### Picking a crystal by its mean nearest-neighbour distance among crystals of three elements

Which of these 11 crystals of three elements has a mean nearest-neighbour distance of 2.51 Å, within 0.03 Å? We calculate the mean nearest-neighbour distance one candidate at a time with BLYP in VASP. This table gives the known mean atomic mass for every candidate.

```
candidate         structure  mean atomic mass (u)
MgCN2                  R-3m                  16.1
NaTaO3                  R3c                  50.4
Ca4Bi2O              I4/mmm                  84.9
MgZnO2                   Pm                  30.4
Ta5NbN6                 P-6                  90.1
Zr2AlC             P6_3/mmc                  55.4
KTaO3      cubic perovskite                  53.6
ScAlO3                   Cc                  24.0
Al3GaO6                  R3                  24.7
HfMo2N                 Cmmm                  96.1
MgSiP2                I-42d                  28.6
```

The choice follows a trend seen for crystals of three elements. Earlier results show that a higher mean atomic mass mostly comes with a larger mean nearest-neighbour distance. First up is Ca4Bi2O, which gives 2.76 Å. That is too high, so the next pick has a lower mean atomic mass: Zr2AlC, at 55.4 u. It gives 2.52 Å. That is close enough to 2.51 Å. This crystal is the answer, and the search took two runs.